The pressure required for a target volume per atom in PdPtSiGe (Pm)

A series of PET-OMAD-S calculations with UPET was used to identify the pressure at which the volume per atom of PdPtSiGe (Pm) comes to 14.72 Å³, within 0.04 Å³. Calculations are available only at the following settings: 0, 2.5, 5, 7.5 and 10 GPa.

At 0 GPa, the calculation gives 15.36 Å³.

It is known that pressure lowers the volume per atom. As the value so far was too high, the search moved to 2.5 GPa, where the result was 15.13 Å³.

A linear estimate from the last two results places the target near 7.0 GPa. At the closest available setting, 7.5 GPa, we obtain 14.72 Å³.

This agrees with the target of 14.72 Å³ within the tolerance, and the search ends after three runs.